This search covers 15 crystals that contain silicon. The aim is a density of 2.949 g/cm³, with a tolerance of 0.400 g/cm³, and the density is computed with rev-vdW-DF2 in VASP for one candidate at a time. For each candidate we already know the mean atomic mass, as shown below.

```
candidate       structure  mean atomic mass (u)
TaSi2C3              P3m1                 45.53
WSiC2                P3m1                 58.99
Ni2Pt2SiGe           P4mm                101.38
Zr2Si3Sn2C3          P3m1                 54.02
Zr2Si6Ge3C5          P3m1                 39.31
CdSiAsF              P3m1                 58.60
BeCu2SiC2           P-6m2                 31.37
HfPtSi       half-Heusler                133.89
SiSnC2                R3m                 42.70
CrSiS3                R-3                 35.25
ZnSiF6             P4/mmm                 25.93
NbSiC2             P6_3mc                 36.25
SiPbBi2               R3m                163.31
HgSiPN              P-6m2                 68.41
TaSi4Ge2C3            R3m                 47.46
```

Earlier results for crystals that contain silicon show that those with a higher mean atomic mass mostly have a higher density. We use this to guide the choice of candidates. A first run for NbSiC2 yields 4.889 g/cm³. That is too high, so the next candidate should have a lower mean atomic mass. We chose ZnSiF6, whose mean atomic mass is 25.93 u, and it gives 2.942 g/cm³. The result lies close enough to 2.949 g/cm³, which makes this crystal the one we wanted. The search ended after two runs.